The question here is at which strain along [0001] under uniaxial stress the mean nearest-neighbour distance of InP (wurtzite) reaches 2.570 Å, to within 0.001 Å. We answer it with Vashishta calculations in LAMMPS 22 Jul 2025. The set of possible runs is fixed: 0, +1.5, +3 and +4.5 %.

The search begins with a run at 0 %, giving 2.553 Å. So far the result is too low, and we know that stretching a crystal usually moves its atoms apart. That points to +1.5 % as the next setting. It gives 2.565 Å.

Since the last step fell short of the target while moving the right way, we continue to +4.5 %. The result is 2.570 Å. That is within the tolerance, and the search is complete.

Here is the full list of runs from this section, in the order they were run.

```
strain (%)	mean nearest-neighbour distance (Å)
0	2.553
1.5	2.565
4.5	2.570
```